**Finding a wanted electron affinity among sheets that contain antimony**

The search covers 12 sheets that contain antimony, with the goal of an electron affinity of 4.51 eV to within 0.03 eV. Candidates are calculated one by one with r2SCAN+D3(BJ) as implemented in GPAW.

Values of the band gap for the candidates are known from earlier calculations and are collected below.

| candidate | form | band gap (eV) |
|---|---|---|
| BiSb3Te3Se3 | single layer | 0.776 |
| Sb2S3 | 3 layers | 1.523 |
| Sb4Se3S3 | 2 layers | 1.226 |
| In2Bi2Sb2Te9 | single layer | 0.511 |
| Sb2TeSe2 | parallel, Se over Te | 0.742 |
| SbAsI6 | single layer | 2.291 |
| SbI3 | single layer | 2.459 |
| BiSbI6 | 3 layers | 2.306 |
| Sb2Te3 | single layer | 0.918 |
| Bi2Sb4Te3Se6 | single layer | 0.990 |
| InSb2S4Cl | single layer | 1.862 |
| SbPO4 | single layer | 5.043 |

Earlier results for sheets that contain antimony indicate that the band gap and the electron affinity mostly move in opposite directions. Candidates with a larger band gap are therefore expected to have a smaller electron affinity.

Starting with InSb2S4Cl, the search obtains an electron affinity of 4.35 eV. Because the last result is too low, the search moves to a crystal with a smaller band gap, namely Sb2S3 (1.523 eV). The result is 4.08 eV. With Sb2S3, the result moves away from the target rather than toward it. The band gap is evidently not all that counts, and further candidates are needed. Since the result is below the target, a crystal with a smaller band gap is chosen next. This is BiSb3Te3Se3, whose band gap is 0.776 eV, and its result is 4.52 eV. This is close enough to the target of 4.51 eV, and the search among the crystals ends here.